Using PET-MAD-S 1.6+D3(BJ) in UPET, we search for the biaxial strain in the (0001) plane that gives MoSe2 (P6_3/mmc) a strain normal to the plane of 1.248 %, within 0.200 %. The choice is limited to -3, -1.5, +1.5 and +3 %, because runs were possible only at these settings.

The search begins at +3 %, and the result there is −1.820 %. Up to this point the value was too low. It is known that a crystal that is stretched in a plane usually gets thinner across it, so the search moved to +1.5 % and obtained −0.896 %. From a straight line through the last two runs, the target should be reached near −2.0 %. The run at −1.5 %, the nearest available setting, gives 0.533 %. The last two runs give a linear estimate of about −3.0 %. The nearest setting to this is −3 %, where the result is 1.239 %. This is within the tolerance, so the search ended after four runs.